# Searching crystals that contain germanium for a given minimum direct gap

Here's a search through 11 crystals that contain germanium for a minimum direct gap of 0.6 eV (tolerance 0.1 eV). Each minimum direct gap is a PBE calculation in Quantum ESPRESSO 7.5, done one candidate at a time.

These are the mean nearest-neighbour distance values from earlier calculations, one per candidate:

| candidate | structure | mean nearest-neighbour distance (Å) |
|---|---|---|
| K2GeBr6 | Fm-3m | 2.791 |
| GeCO4 | F-43m | 1.436 |
| ZrTiGe2O8 | Immm | 1.947 |
| Si11Ge | P-4m2 | 2.373 |
| Hg4GeS6 | Cc | 2.411 |
| ZrHfSiGeO8 | I-4m2 | 1.775 |
| Ca2CdGeO5 | Pmm2 | 1.990 |
| Si3Ge3N8 | Cc | 1.772 |
| Si14GeSn | P-42m | 2.392 |
| Al2SiGeO7 | Cm | 1.713 |
| Si4GeC5 | Cm | 1.901 |

Looking at earlier results for crystals that contain germanium, those with a larger mean nearest-neighbour distance tend to have a smaller minimum direct gap. I used that to pick candidates.

Starting with ZrTiGe2O8, the calculated minimum direct gap is 1.4 eV. Too high. Moving to a larger mean nearest-neighbour distance, the next candidate is Ca2CdGeO5 (1.990 Å), which gives 1.8 eV. Ca2CdGeO5 went in the opposite direction to what the mean nearest-neighbour distance suggested, so the mean nearest-neighbour distance is only a rough guide. Since the result is above the target, I picked a crystal with a larger mean nearest-neighbour distance, Si11Ge with 2.373 Å, and got 0.7 eV. This crystal fits 0.6 eV, which means the search is over after three runs.